## Search over biaxial strain in the (100) plane for a target band gap of Ga6AsP5 (Pmm2)

Target: a band gap of 1.09 eV (within 0.02 eV) for Ga6AsP5 (Pmm2). The biaxial strain in the (100) plane is varied and each setting is calculated with PBE in VASP 6.6.1. Calculations are available only at -0.8, 0, +0.8 and +1.6 %.

Starting at 0 %, the run gives 1.25 eV.

Since the result exceeds the target and a single run cannot show the direction, +0.8 % is tried next. The result is 1.10 eV.

The result lies within the tolerance, and the search stops here.